Determination of the strain along [001] under uniaxial stress at which BaTiSnPbO6 (F-43m) attains a specified uniaxial stress

A value of the strain along [001] under uniaxial stress is sought for which BaTiSnPbO6 (F-43m) has a uniaxial stress of −4.41 GPa, within 0.60 GPa. The uniaxial stress is calculated with PET-OMAD-S using UPET 0.3.1. The available settings are restricted to -2.4, -1.2, +1.2 and +2.4 %.

The first run, at −2.4 %, gives −6.15 GPa.

The current value being too low, the next setting is taken on the side indicated by the fact that more stretching needs more tensile stress. At +1.2 %, 2.58 GPa is found.

A straight line through the last two runs reaches the target at about −1.7 %. The nearest available setting, −1.2 %, gives −2.91 GPa.

The results for −2.4 % and −1.2 %, two adjacent settings, bracket the target of −4.41 GPa, yet neither lies within the tolerance, so no setting can be given. Of the two, −1.2 % comes closest, with −2.91 GPa. The target is reached at about −1.8 % when a straight line is drawn between the two results.